Screening of crystals of two elements by elastic constant C12

To identify which of 12 crystals of two elements had an elastic constant C12 of 178.8 GPa within 3.0 GPa, the candidates were calculated individually with vdW-DF-C09 in SIESTA 5.4.2.

Values of the volume per atom for each candidate were available from earlier calculations and are listed in the following table.

| candidate | structure | volume per atom (Å³) |
|---|---|---|
| WO3 | ReO3 type | 13.9 |
| SiSn | zinc blende | 27.6 |
| GaP | wurtzite | 20.7 |
| AgSn | CsCl type | 21.6 |
| BP | wurtzite | 11.9 |
| Ni3Si | Cu3Au type | 10.4 |
| Ag2O | Pn-3m | 17.7 |
| Al2Ru | I4/mmm | 13.9 |
| PdSe2 | Pa-3 | 20.1 |
| MgCl2 | CdI2 type | 21.9 |
| SnS2 | CdI2 type | 22.5 |
| VS2 | CdI2 type | 16.3 |

Earlier work on crystals of two elements had shown a general tendency for a larger volume per atom to accompany a lower elastic constant C12, and the search followed this tendency.

1. The first candidate was Al2Ru, whose elastic constant C12 came out as 114.7 GPa.
2. As the value fell short of the target, the next candidate was Ni3Si, whose volume per atom was smaller at 10.4 Å³. The result was 179.7 GPa.

This crystal satisfied the requirement of 178.8 GPa, and the search closed after two runs.